Finding the thickness of a film with (001) faces that gives Au (fcc) a target mean nearest-neighbour distance

The question here is at which thickness of a film with (001) faces the mean nearest-neighbour distance of Au (fcc) reaches 2.842 Å, within 0.002 Å, and we answer it with PBEsol calculations in Quantum ESPRESSO. Only the settings 4.1, 10.2, 16.3 and 22.4 Å are available for runs, so the search is limited to these.

A first run at 10.2 Å comes out at 2.863 Å. That is above the target. To see which way the value moves, we also ran at 16.3 Å and obtained 2.870 Å. That was the wrong direction. Going back to the other side, at 4.1 Å, gives 2.843 Å. The result is within the tolerance, which completes the search after three runs.